Using VASP at the LAK level, I search for the biaxial strain in the (010) plane that brings the in-plane stress of WMo (Cmmm) to 3.067 GPa, with a tolerance of 0.700 GPa. Calculations were feasible at -1.5, -0.75, +0.75 and +1.5 % and at no other setting.

My first run, at +1.5 %, gives 6.578 GPa. At this point my result was too high. It is known that more stretching needs more tensile stress, so the next setting I chose was -0.75 %, and it yielded -3.696 GPa. The last two runs, joined by a straight line, put the target at roughly +0.73 %. At +0.75 %, the nearest available setting, I find 3.440 GPa. This matches the target of 3.067 GPa within the tolerance, so I stopped the search after three runs.